The question is at which biaxial strain in the (110) plane the volume per atom of GeO2 (rutile) reaches 10.024 Å³, to within 0.020 Å³. We answer it by calculation with PBE in Quantum ESPRESSO. The calculations are limited to a fixed set of settings, namely 0, +0.75, +1.5 and +2.25 %, and no values in between are available.

At 0 %, the starting point, the result is 9.761 Å³. The value so far is too low. Since stretching a crystal usually gives it more volume, the next setting should lie on the side this indicates, and so we take +0.75 %, which gives 9.886 Å³. A straight line through the last two runs reaches the target at about +1.58 %. The nearest available setting is +1.5 %, and it gives 10.012 Å³. This is within the tolerance, and the search is complete after three runs.

The table below lists every run described above, in the order in which they were made.

```
strain (%)  volume per atom (Å³)
0                          9.761
0.75                       9.886
1.5                       10.012
```